## Worked example: tuning the density of HgTe (rock salt) through the pressure

Using Quantum ESPRESSO and PBEsol, we search for the pressure at which HgTe (rock salt) reaches a density of 10.348 g/cm³ within 0.030 g/cm³. Calculations are available only at the following settings: 0, 1, 2, 3 and 4 GPa.

The first run, at 0 GPa, gives 10.051 g/cm³. So far the result is too low. We know that pressure raises the density. Following that, the next run uses 2 GPa and yields 10.362 g/cm³. This is within the tolerance, so the search ends.